SevenNet-l3i5+D3(BJ) calculations in SevenNet, one candidate at a time, are used to find which of 12 films with (010) faces reaches a surface energy of 2.634 J/m² within 0.080 J/m². Previously calculated mean nearest-neighbour distances of the candidates are given below.

| candidate | crystal structure | film | mean nearest-neighbour distance (Å) |
|---|---|---|---|
| Mg4TeSe3(010) | Cm | 8.6 Å | 2.547 |
| MgZnO2(010) | Cmmm | 11.7 Å | 1.934 |
| AlAgO2(010) | Pna2_1 | 3.4 Å | 1.831 |
| ZrSi3O8(010) | Cmmm | 9.5 Å | 1.782 |
| Zn2CdO3(010) | Imm2 | 20.0 Å | 2.002 |
| Zn2SeS(010) | Pmc2_1 | 6.7 Å | 2.347 |
| CdPdO3(010) | Cc | 14.2 Å | 1.997 |
| ZrO2(010) | Pca2_1 | 15.2 Å | 2.094 |
| SiO2(010) | Pna2_1 | 10.6 Å | 1.602 |
| HfO2(010) | P2_1/c | 5.2 Å | 1.971 |
| Sb4Te3Se3(010) | C2/m | 4.2 Å | 2.678 |
| Ba2LaNbO6(010) | C2/m | 6.1 Å | 2.136 |

The choice is guided by earlier results for films with (010) faces: those with a larger mean nearest-neighbour distance mostly have a lower surface energy. The calculation begins with MgZnO2(010) and yields 3.192 J/m². The value is too high. Ba2LaNbO6(010), with a larger mean nearest-neighbour distance (2.136 Å), gives 1.039 J/m². From a straight line through the last two points, the target lies at a mean nearest-neighbour distance near 1.986 Å. We calculate CdPdO3(010) (1.997 Å) and obtain 0.614 J/m². Against the rule of thumb, the value for CdPdO3(010) moved away from the target. The mean nearest-neighbour distance is therefore only a partial guide, and the search proceeds. To raise the result, the next candidate has a smaller mean nearest-neighbour distance: HfO2(010) at 1.971 Å, yielding 2.589 J/m². This crystal meets the target of 2.634 J/m², ending the search after four runs.